Here we search for the thickness of a film with (11-20) faces that gives GaInF6 (R-3) an electron affinity of 5.9 eV, with a tolerance of 0.1 eV, by running PBEsol calculations in the unnamed plane-wave code. Runs are available at 5.2, 7.8, 10.3 and 12.9 Å and at no other settings.

Starting at 12.9 Å, the calculation returns 6.6 eV. The value from the first run, made at the end of the range, is too high. The remaining settings all lie on one side, so 7.8 Å comes next. It yields 6.3 eV. We moved in the right direction, just not far enough. At 5.2 Å we get 6.0 eV. This result is close enough to the target, so the search stops after three runs.